At which biaxial strain in the (010) plane does MnZnS2 (Cm) have a band gap of 3.14 eV, within 0.01 eV? We answer this question with HSE06 calculations in VASP. For the geometry, we rely on a prior relaxation with PBEsol. The calculations are possible at -2, -1, 0, +1 and +2 % and at no other setting.

We start at +2 % and obtain 3.06 eV.

I start at one end of the range, and the result falls short. This leaves settings on one side only. With +1 %, the value becomes 3.14 eV. The search stops here, with two runs in total, because this value matches 3.14 eV closely enough.